Selection of crystals that contain niobium with a given mean nearest-neighbour distance

We search 11 crystals that contain niobium for a mean nearest-neighbour distance of 2.761 Å, within 0.030 Å, calculating one candidate at a time with PET-MAD-S 1.6 in UPET 0.3.1. The table below gives the known mean atomic mass of every candidate.

| candidate | structure | mean atomic mass (u) |
|---|---|---|
| TaNb2C3 | Immm | 67.13 |
| TiNbSi2 | P4/mmm | 49.24 |
| Nb2RuMo | P4/mmm | 95.71 |
| Hf2NbCN2 | Imm2 | 81.65 |
| Zr3Nb3Ga2 | Pmm2 | 86.48 |
| NbB | Cmcm | 51.86 |
| Ta3NbNi8 | P3m1 | 92.11 |
| TaNbN2 | C2 | 75.47 |
| NbW3 | Cmmm | 161.11 |
| NbRuW2O8 | Cmmm | 57.47 |
| ZrNbCN | R3m | 52.54 |

The choice is guided by earlier results for crystals that contain niobium, in which a higher mean atomic mass mostly coincides with a larger mean nearest-neighbour distance.

A first calculation for Zr3Nb3Ga2 gives 2.713 Å. Below the target, the search moves to a higher mean atomic mass and takes Ta3NbNi8 (92.11 u). This gives 2.484 Å. Against the rule of thumb, the value for Ta3NbNi8 departs from the target. The mean atomic mass is therefore only a partial guide, and the search continues. Being below the target, this calls for a higher mean atomic mass. Nb2RuMo, at 95.71 u, gives 2.758 Å. This crystal meets the target of 2.761 Å within the tolerance, and the search stops.